In this exercise, the pressure is varied until the density of GeSn2N4 (I-42d) equals 7.306 g/cm³ within 0.060 g/cm³. The values are calculated with PET-OMat-S using UPET. The search is restricted to the settings at which runs can be performed, namely 0, 4, 8 and 16 GPa.

The calculation at 0 GPa, our starting point, gives 6.209 g/cm³. As the value found so far is too low and pressure raises the density, the search continues with 4 GPa. The result at this setting is 6.477 g/cm³. A linear estimate from the last two results places the target near 16.4 GPa. We therefore run at 16 GPa, the nearest setting available, and obtain 7.313 g/cm³. This lies within the tolerance of the target, and the search ends here after three runs.